Using PBEsol in the unnamed plane-wave code, we search for the share of Ti replaced by Nb at which the lattice parameter b of Ti3Co4Ag (C2/m) equals 4.19 Å, give or take 0.01 Å. Calculations are available only at 0, 33.3, 66.7, 83.3 and 100 %, so the answer has to be one of these settings.

At 83.3 %, the starting point, the result is 4.25 Å. The result lies above the target, and the direction is not yet known, so we add a run at 33.3 %. It gives 4.19 Å. The result is therefore acceptable and no further runs are needed.